**Which of the crystals that contain aluminium meets a target effective hole mass**

Here the question is which of 11 crystals that contain aluminium reaches an effective hole mass of 0.86 mₑ, within 0.03 mₑ. We answer it by calculating one candidate after another with PBEsol in Quantum ESPRESSO. For each candidate, earlier calculations already provide the minimum direct gap. The following table summarises these values.

```
candidate	minimum direct gap (eV)
Sc2Al2InN5 (C2/m)	1.9
Al3Ga5N8 (Cm)	2.6
Al4GaBN6 (P3m1)	3.5
AlBAs2 (R3m)	0.6
AlInS3 (R-3c)	1.2
AlInB2N4 (P3m1)	0.9
Al4GaSb2As3 (I-4m2)	0.7
Al2InB2N5 (R3m)	0.9
AlIn2AsP2 (Cm)	0.9
AlGa2SbAs2 (Imm2)	0.4
Al6As5P (P3m1)	1.9
```

Among crystals that contain aluminium, a larger minimum direct gap mostly goes with a larger effective hole mass, as earlier results show. The search uses this to pick candidates.

For the first candidate, AlGa2SbAs2, the calculation gives 0.09 mₑ.

Too low, so we pick a crystal with a larger minimum direct gap. The choice is Al3Ga5N8, at 2.6 eV, which gives 0.55 mₑ.

To raise the result, the next candidate is Al4GaBN6, whose minimum direct gap of 3.5 eV is larger. It gives 0.84 mₑ.

This matches the target of 0.86 mₑ, and the search stops after three runs.